## The biaxial strain in the (001) plane at which Hf5GeN8 (I-4) reaches a chosen band gap

This section determines the biaxial strain in the (001) plane for which Hf5GeN8 (I-4) attains a band gap of 1.85 eV, to within 0.01 eV, using TPSS calculations in VASP. The geometries were taken from an earlier relaxation with PBE. It should be kept in mind that the runs are restricted to the settings -2, -1, 0, +1 and +2 %.

The search begins at 0 %, where the result is 1.80 eV. With the value below the target and only one run available, it is not clear in which direction to proceed, so the setting is tried at -2 % as well. This gives 1.71 eV.

By a linear estimate from the two most recent runs, the target lies at about +1.1 %. The calculation at the nearest available setting, +1 %, gives 1.86 eV. This is within the tolerance, and the search ends here after three runs.